### Target formation energy search in crystals that contain ruthenium

Among 10 crystals that contain ruthenium, we look for a formation energy of -0.37 eV/atom, to within 0.08 eV/atom, running PBE in VASP 6.6.1 for one candidate after another. For guidance, the known mean atomic mass of each candidate appears in the following table.

| candidate | mean atomic mass (u) |
|---|---|
| Fe4RuSiB2 (I4/mcm) | 46.77 |
| Co3Ru (Cmc2_1) | 69.47 |
| Li4Ru3MoP4 (Amm2) | 45.90 |
| AlCoAgRu (F-43m) | 73.71 |
| BaSrTiRuO6 (P4_2/mmc) | 46.99 |
| SrRuO3 (I4/mcm) | 47.34 |
| AgRh2Ru (P3m1) | 103.69 |
| CoPdRuSi6 (I4mm) | 48.33 |
| CrRu6Mo (Pmm2) | 94.30 |
| NiRuSiSn (Pmn2_1) | 76.64 |

For crystals that contain ruthenium, a higher mean atomic mass has mostly gone with a higher formation energy in earlier results. The choice is guided by that.

1. For Co3Ru, the first candidate, the formation energy is 0.11 eV/atom.
2. With the value too high, SrRuO3 is tried next for its lower mean atomic mass of 47.34 u. Result: -1.80 eV/atom.
3. Below target, so the search moves to a higher mean atomic mass: CoPdRuSi6 at 48.33 u gives -0.33 eV/atom.

The search ends here, after three runs: this crystal meets the target, -0.37 eV/atom.